We looked for the strain along [001] under uniaxial stress that brings the transverse strain of Ca3Cu2Cl2O4 (I4/mmm) to 0.171 % (tolerance 0.030 %), calculating with PBE in VASP. We can carry out calculations at -2.4, -1.2, +1.2 and +2.4 %, and at no other settings.

The run at -1.2 % comes out at 0.117 %.

The value so far is too low. Since a crystal that is stretched in one direction usually shrinks across it, the next run uses -2.4 %, which gives 0.248 %. No available setting hits 0.171 % closely enough. It sits between the values for the neighbouring settings -2.4 % and -1.2 %, with -1.2 % the closer at 0.117 %. A linear estimate between the two reaches the target at about -1.7 %.